Screening of point defects in crystals that contain aluminium for a target maximum gap near the Fermi level

To identify a crystal with a maximum gap near the Fermi level of 3.7 eV (tolerance 0.1 eV) among 16 point defects in crystals that contain aluminium, PBE calculations were run in VASP 6.6.1 for one candidate at a time.

Earlier calculations had given the distance to the site's neighbours of every candidate. These values are collected in the following table.

```
candidate	crystal structure	defect	mean distance to neighbours (Å)
LaYScAlO6	R3	Sr-doped, cell of 40 atoms	2.45
Al2Ga2InAs5	Imm2	Sn-doped, cell of 30 atoms	2.69
CsAlO2	Fd-3m	Hg-doped, cell of 32 atoms	2.19
HfAlN2F	P-6m2	25% Zn	2.10
Al4GaInN6	Cm	16.7% S	2.37
Mg2Al3GaO8	C2/m	In-doped, cell of 28 atoms	2.17
AlGaO3	R3c	In-doped, cell of 40 atoms	2.16
Sc2AlN3	P2/m	Hf-doped, cell of 24 atoms	2.19
AlN	wurtzite	Pb-doped, −1.5% biaxial strain in the (0001) plane, cell of 36 atoms	2.23
AlGa3As3P	Amm2	16.7% Cd	2.57
AlGaInN3	Cm	Pb-doped, cell of 24 atoms	2.24
GaAlN2	P3m1	12.5% C	2.03
Al3InSb2AsP	Pmm2	S-doped, cell of 32 atoms	2.55
MgAlInO4	R3m	Zn-doped, cell of 28 atoms	2.00
Al2HgS4	spinel	6.25% Co	2.32
Al2O3	R3m	Si-doped, cell of 35 atoms	1.76
```

Earlier results for point defects in crystals that contain aluminium had shown a tendency for those with a larger distance to the site's neighbours to have a smaller maximum gap near the Fermi level, and the search made use of this.

A first calculation for S-doped Al3InSb2AsP yielded a maximum gap near the Fermi level of 0.3 eV. The result was too low, so a crystal with a smaller distance to the site's neighbours was chosen next: Zn-doped MgAlInO4, with a distance to the site's neighbours of 2.00 Å. It gave 2.2 eV. The value was below the target. A crystal with a smaller distance to the site's neighbours, Si-doped Al2O3 at 1.76 Å, was calculated next and yielded 3.7 eV. This crystal met the requirement, and the search ended after three runs.